Tuning the lattice parameter a of AlBiO3 (Pmm2) through the pressure

The aim of this part of the work was to locate the pressure for which the lattice parameter a of AlBiO3 (Pmm2) equals 3.00 Å within a tolerance of 0.01 Å. The calculations were carried out with PBE in VASP 6.6.1. Since runs are possible only at 0, 3, 6 and 12 GPa, the answer is restricted to these values.

An initial calculation at 0 GPa yields 3.03 Å. It is known that pressure usually shortens the lattice parameters. As the current result was too high, this pointed to 6 GPa as the next setting, and the run there gave 2.98 Å. A straight line through the last two results reaches the target at about 3.6 GPa. The nearest available setting is 3 GPa, which gives 3.01 Å. The result is thus within the tolerance, and the search concluded after three runs in total.

The runs described above are summarized in the following table in the sequence in which they were made.

| pressure (GPa) | a (Å) |
|---|---|
| 0 | 3.03 |
| 6 | 2.98 |
| 3 | 3.01 |